Question: at which biaxial strain in the (010) plane does the volume per atom of Zn3Ag3Sn2 (Pm) reach 19.714 Å³, within 0.010 Å³? Calculations with MACE-MPA-0 in MACE answer it. We can run at -0.5, 0, +0.5 and +1 % only.

At 0 %, the first run gives 19.618 Å³. Stretching a crystal usually gives it more volume. With the current value too low, the next setting is +0.5 %, which yields 19.684 Å³. Still short of the target, the search goes further to +1 %: 19.750 Å³. Between the neighbouring settings +0.5 % and +1 % the result crosses the target 19.714 Å³, yet both miss the tolerance. +0.5 % is the closest, at 19.684 Å³, and a straight line between the two results meets the target at roughly +0.73 %.